# Screening of films with (111) faces for a given work function

Calculations with RPBE in GPAW were used to find which of 8 films with (111) faces has a work function of 4.823 eV, within 0.010 eV. We calculated one candidate at a time.

Earlier calculations provide the mean nearest-neighbour distance for every candidate. These values are given in the following table.

\begin{tabular}{lrrr}
\hline
candidate & crystal structure & film & mean nearest-neighbour distance (Å) \\
\hline
Rh(111) & – & 11 Å, Rh at the surface & 2.6749 \\
Cu2Rh3(111) & – & 11 Å, Cu at the surface & 2.6712 \\
Ni2Rh3(111) & – & 11 Å, Ni at the surface & 2.6067 \\
Ir3Ru2(111) & – & 11 Å, Ru at the surface & 2.6664 \\
Rh2Ir3(111) & – & 11 Å, Rh at the surface & 2.7070 \\
Au2Rh3(111) & – & 11 Å, Au at the surface & 2.6749 \\
Ir(111) & – & 11 Å, Ir at the surface & 2.7070 \\
Pd2Ir3(111) & – & 11 Å, Pd at the surface & 2.7054 \\
\hline
\end{tabular}

The search is guided by a trend seen in earlier results for films with (111) faces. In these, a larger mean nearest-neighbour distance is mostly accompanied by a larger work function.

Au2Rh3(111) was calculated first and gave a work function of 5.050 eV. To lower the result, the next candidate needed a smaller mean nearest-neighbour distance. Ni2Rh3(111), with 2.6067 Å, gave 4.680 eV. With the result below the target, we turned to Ir3Ru2(111), whose mean nearest-neighbour distance of 2.6664 Å is larger. It yielded 4.950 eV. The search ended without a match. Given the results so far and the rule that guided the search, the wanted crystal should have a mean nearest-neighbour distance between 2.6067 Å and 2.6664 Å. None of the untried candidates falls within this interval. The closest result was that of Ir3Ru2(111), at 4.950 eV.